### Search over strain along [1-100] under uniaxial stress for a target volume per atom of Zn5Cd3S8 (P3m1)

Which strain along [1-100] under uniaxial stress gives Zn5Cd3S8 (P3m1) a volume per atom of 21.44 Å³ within 0.02 Å³? Calculations with PBEsol in VASP answer this. No settings other than 0, +1, +2 and +3 % can be run.

The search begins at 0 %, with a result of 21.23 Å³. Because stretching a crystal usually gives it more volume, a value that is too low points to +2 % as the next setting. That run gives 21.39 Å³.

By a linear estimate, the target lies at about +2.6 %. The next run uses +3 %, the nearest available, and gives 21.47 Å³. No setting meets the target. Adjacent settings +2 % and +3 % give results on either side of 21.44 Å³, neither within the tolerance. With 21.47 Å³, +3 % is the closer of the two. A linear estimate between them places the target at about +2.6 %.